### SiO2 (rutile): adjusting pressure to reach a given elastic constant C44

For SiO2 (rutile) I look for the pressure that brings the elastic constant C44 to 270.7 GPa within 2.0 GPa. The runs are PBEsol calculations done in Quantum ESPRESSO. The available settings are limited to 0, 4, 8 and 16 GPa. No other settings can be run.

I start at 0 GPa and obtain 239.4 GPa. I began at an extreme setting, and the value came out too low. That leaves the settings on a single side, and of these I take 8 GPa next. The result is 255.5 GPa. A straight line through the last two runs reaches the target at about 15.6 GPa. The nearest setting available is 16 GPa, which gives 270.1 GPa. This meets the target of 270.7 GPa within the tolerance, so no further run is needed.

The table below gathers every run from this entry, in the order I carried them out.

| pressure (GPa) | C44 (GPa) |
|---|---|
| 0 | 239.4 |
| 8 | 255.5 |
| 16 | 270.1 |